### Identifying a crystal with a specified density among crystals of the Cu3Au type

The task is to identify, among 9 crystals of the Cu3Au type, one with a density of 5.52 g/cm³ within 0.20 g/cm³. Calculations with PBE in VASP are carried out for one candidate at a time. The table below gives the known mean atomic mass for every candidate.

| candidate | mean atomic mass (u) |
|---|---|
| PbP3 | 75.0 |
| PtSe3 | 108.0 |
| Ir3B | 146.9 |
| ZnH3 | 17.1 |
| Ga3O | 56.3 |
| Ga3I | 84.0 |
| BeGa3 | 54.5 |
| Mg3Be | 20.5 |
| FeC3 | 23.0 |

Earlier results for crystals of the Cu3Au type show that those with a higher mean atomic mass mostly have a higher density, and this guides the choice of candidates.

The first candidate is ZnH3, whose density comes out as 4.49 g/cm³.

The last result is too low, so a crystal with a higher mean atomic mass was taken next: FeC3, with a mean atomic mass of 23.0 u. It gave 5.18 g/cm³.

The result lies below the target. Accordingly, BeGa3 was selected, whose mean atomic mass of 54.5 u is higher. Its calculation yielded 5.54 g/cm³.

This identifies the crystal sought, and no further candidates need to be examined.